### Tuning the volume per atom of ZrNbN2 (P4/mmm) by biaxial strain in the (001) plane

At which biaxial strain in the (001) plane does ZrNbN2 (P4/mmm) have a volume per atom of 12.22 Å³, within 0.03 Å³? We answer this question with MACE-MPA-0 calculations in MACE. For this question, the available settings are 0, +1.2, +2.4 and +3.6 %, and we cannot compute any values in between.

At 0 %, our first run yields 11.64 Å³. So far the result is too low. We know that stretching a crystal usually gives it more volume. This points to +1.2 %, which yields 11.83 Å³. Drawing a straight line through the last two results, we place the target at about +3.7 %. At +3.6 %, the nearest setting we can use, the result is 12.24 Å³. Since the value is within the tolerance, the search ends.